### Finding the share of Sn replaced by Ge that sets the density of YMn6Sn6 (P6/mmm)

Here the share of Sn replaced by Ge is varied until the density of YMn6Sn6 (P6/mmm) lies within 0.02 g/cm³ of 7.64 g/cm³. Every run uses PBE and the program VASP. It should be borne in mind that the computations are limited to 0, 16.7, 66.7, 83.3 and 100 %.

We begin at 16.7 % and obtain 8.01 g/cm³.

Since the result is too high and its trend is not yet known, a second calculation is carried out at 0 %, giving 8.11 g/cm³.

A straight line through the last two runs reaches the target at about 78 %. The nearest available setting is 83.3 %, which gives 7.63 g/cm³.

The value is now close enough to 7.64 g/cm³, and no further runs are needed.

All of the calculations discussed so far are summarised below, in the order in which they were made.

```
share replaced (%)  density (g/cm³)
16.7                           8.01
0                              8.11
83.3                           7.63
```